I want to know at which biaxial strain in the (0001) plane the minimum direct gap of Al2Ga3N5 (R3m) reaches 2.525 eV, within 0.009 eV. I answer this with BLYP+D3(BJ) calculations in SIESTA. The crystal structures were relaxed beforehand with r2SCAN, not with the method used here. The available runs cover -0.75, 0, +0.75 and +1.5 % and nothing in between.

I start at 0 % and get 2.581 eV. The value is too high. With a single run I cannot tell the direction, so I make a second run at +0.75 %, which gives 2.521 eV. That is within the tolerance, so I ended the search here after two runs. By interpolation between runs, the value would be exactly 2.525 eV at about +0.700 %.